Question: at which biaxial strain in the (11-20) plane does the mean nearest-neighbour distance of SiGe5 (P3m1) reach 2.4897 Å, within 0.0010 Å? Calculations with rev-vdW-DF2 in CP2K answer it. Only the following settings are available: 0, +0.75, +1.5 and +2.25 %.

The search begins at 0 %, with a result of 2.4648 Å. Because stretching a crystal usually moves its atoms apart and the current value is too low, the next setting to try is +0.75 %. This yields 2.4729 Å. By a linear estimate the target lies near +2.31 %. The nearest setting available is +2.25 %. Result: 2.4892 Å. That meets the tolerance, and the search stops after three runs.